Using PBEsol in CP2K 2026.2, we search for the pressure at which the lattice parameter a of Zr3GaMo3Sn (R3) equals 7.423 Å to within 0.009 Å. Here the choice is limited: a run can be performed at 0, 3, 6, 9 and 12 GPa, and at no other setting.

The first run, at 9 GPa, gives 7.333 Å. So far the result is too low. Physics tells us that pressure usually shortens the lattice parameters, and following that hint we move to 6 GPa, where the value comes out at 7.374 Å. The straight line through the two most recent runs crosses the target at about 2.4 GPa. Taking the closest available setting, 3 GPa, we find 7.423 Å. The result therefore lies close enough to the target of 7.423 Å, and we stop after three runs.